# Finding the biaxial strain in the (001) plane that gives SiGe (zinc blende) a chosen band gap

Calculations with PBE in VASP are used to find out at which biaxial strain in the (001) plane the band gap of SiGe (zinc blende) equals 0.503 eV, within 0.008 eV. Only the following settings are available for runs: -1.5, -1, -0.5 and 0 %.

The run at 0 % comes first and gives 0.615 eV. The result at the extreme setting exceeds the target, which leaves settings on a single side. Of these, −1 % is the next to run, and it returns 0.503 eV. That is within the tolerance, and the search is complete.